A target mean nearest-neighbour distance among crystals that contain tin

The aim is a crystal with a mean nearest-neighbour distance of 2.15 Å, within 0.03 Å, chosen from 10 crystals that contain tin. Candidates are calculated one by one with vdW-DF-C09 in SIESTA.

The following table gives the mean atomic mass of the candidates, which is known beforehand.

| candidate | structure | mean atomic mass (u) |
|---|---|---|
| ReSnSe2S2 | P3m1 | 87.83 |
| Si2Ge2SnC | P3m1 | 55.36 |
| InAg7AuSn | Pm | 118.56 |
| GeSnS2 | Pmc2_1 | 63.86 |
| Si3Ge2Sn2C3 | P3m1 | 50.30 |
| Cr3Fe3Sn2 | P-6m2 | 70.12 |
| TiSnPb2O6 | P4mm | 67.70 |
| GeSnO2 | P4/nmm | 55.83 |
| CdSn3Se4 | C2/m | 98.05 |
| Ti4AlMo2Sn | R-3m | 66.13 |

I rely on a pattern seen earlier for crystals that contain tin: those with a higher mean atomic mass mostly show a larger mean nearest-neighbour distance.

1. The first candidate is ReSnSe2S2. It gives 2.56 Å.
2. Since the value lies above the target, I choose a crystal with a lower mean atomic mass. This is GeSnO2 (55.83 u), which gives 2.18 Å.

This is near enough to 2.15 Å, and I take this crystal as the one sought.